# Search for the biaxial strain in the (11-20) plane that yields a specified mean nearest-neighbour distance in Zn2SeS (P3m1)

Calculations with Stillinger-Weber, performed in LAMMPS, are used to find the biaxial strain in the (11-20) plane that brings the mean nearest-neighbour distance of Zn2SeS (P3m1) to 2.391 Å within 0.001 Å. Only the settings 0, +1, +2 and +3 % could be sampled in the runs.

The first calculation, at 0 %, gives 2.382 Å. Because stretching a crystal usually moves its atoms apart, and the current value is too low, the search was moved to +1 %. There, 2.390 Å was obtained. The target value, 2.391 Å, is thus reached within the tolerance, and the search was stopped.